Here is a search problem. Which of these 9 crystals of three elements has a band gap of 1.24 eV to within 0.05 eV? We answer it with SIESTA at the PBEsol+D3(BJ) level, one candidate after another. All crystal structures were first relaxed with r2SCAN, and the calculations were then done on those structures. To guide the choice, we use the mean atomic mass, which is known for all candidates:

| candidate | mean atomic mass (u) |
|---|---|
| InAlN2 (P-6m2) | 42.45 |
| LaSO (Cmce) | 62.32 |
| InAlN2 (P3m1) | 42.45 |
| In3As2N (Cmc2_1) | 84.72 |
| La4As3N (Pm-3m) | 99.30 |
| In5Sb2P3 (Imm2) | 91.05 |
| Si7GeC8 (R3m) | 22.83 |
| In6As5N (P31m) | 89.79 |
| GaInS3 (R3c) | 56.14 |

Among crystals of three elements, a higher mean atomic mass has mostly gone with a smaller band gap in earlier results, which tells us where to look.

As a first try we take InAlN2 (P3m1). The calculated band gap is 0.76 eV.

This is too low, so a crystal with a lower mean atomic mass is chosen next: Si7GeC8, with a mean atomic mass of 22.83 u. It gives 1.27 eV.

That matches the target of 1.24 eV, so the search ends with this crystal.